### Dependence of the volume per atom of LiF (rock salt) on the share of Li replaced by Na

To find the share of Li replaced by Na for which the volume per atom of LiF (rock salt) is 8.3 Å³ (within 0.2 Å³), I ran a series of PBEsol calculations in SIESTA. Only 0, 25, 75 and 100 % can be used as settings.

The first run, at 75 %, gives 11.6 Å³.

The value is too high. Since one run alone does not indicate the direction, I tried 25 % next and obtained 9.5 Å³.

The last step went in the right direction but not far enough, so I continued to 0 %. It gives 8.2 Å³.

That is close enough to the target of 8.3 Å³, and no further runs were needed.